# The pressure needed for a given band gap of Al3Ga2InN6 (Cm)

The aim is to find the pressure that brings the band gap of Al3Ga2InN6 (Cm) to 3.6 eV, to within 0.1 eV. Each run is a calculation with HSE06@PBE in GPAW 26.7.0. All structures used here had previously been relaxed with PBE. Calculations are available only at 0, 4, 8 and 16 GPa.

The calculation at 4 GPa, the first in the series, gives 3.3 eV. This is below the target. One run does not show which way to go, so a second run is made at 0 GPa. It gives 3.1 eV. The last two runs, joined by a straight line, point to about 10.0 GPa. The nearest setting on offer is 8 GPa. It gives 3.4 eV. A linear estimate from the two latest runs gives about 13.3 GPa. Running at 16 GPa, the closest available setting, yields 3.6 eV. With 3.6 eV at 16 GPa, the target is met. The search needed four runs.